# Workflow record: density of states near the Fermi level of W3Si5Ge (Cm) controlled by biaxial strain in the (001) plane

The question was which biaxial strain in the (001) plane gave W3Si5Ge (Cm) a density of states near the Fermi level of 0.19 states/eV per atom, within 0.01 states/eV per atom. It was answered with calculations using PBEsol in GPAW 26.7.0. Only the settings 0, +1.2, +2.4 and +3.6 % were available for the runs.

Starting at 0 %, the calculated value was 0.10 states/eV per atom. A value that was too low came from the first run, which had used the setting at the end of the range. The search therefore continued with +1.2 % on the only side left, and this run gave 0.12 states/eV per atom.

The change was in the right direction but too small. A run further on, at +2.4 %, gave 0.16 states/eV per atom. Following a straight line through the last two points, the target was expected at about +3.3 %. The next run, at +3.6 %, gave 0.19 states/eV per atom. With the result within the tolerance around the target of 0.19 states/eV per atom, the search was complete after four runs.